Target: a band gap of 4.016 eV for CaSiO3 (cubic perovskite), with a tolerance of 0.010 eV. We vary the strain along [001] under uniaxial stress and calculate each case with PBEsol in Quantum ESPRESSO. Only -4.5, -3, -1.5 and 0 % are possible settings for a run here.

We start at 0 % and get 3.942 eV.
The first run used a setting at the end of the range. Its result was too low. Only settings on one side remain. The next run uses -1.5 %. It gives 4.013 eV.
That meets the target: -1.5 %, with 4.013 eV, after two runs.